## Target density for Al3InO6 (R3): a scan over biaxial strain in the (0001) plane

The target is a density of 4.990 g/cm³ for Al3InO6 (R3), with a tolerance of 0.010 g/cm³. The setting varied is the biaxial strain in the (0001) plane. Each run uses PBEsol in ABINIT 10.8.3. Runs were possible only at the settings -2, -1, 0, +1 and +2 %.

Run one is at 0 %, with a result of 5.127 g/cm³. The result so far is too high. It is known that stretching a crystal usually lowers its density. The next run therefore uses +1 %. It gives 5.057 g/cm³. Fitting a straight line to the last two runs points to about +2.0 %. We take +2 % as the nearest option. The result is 4.988 g/cm³. With 4.988 g/cm³ at +2 %, the target is met. Three runs were needed in all.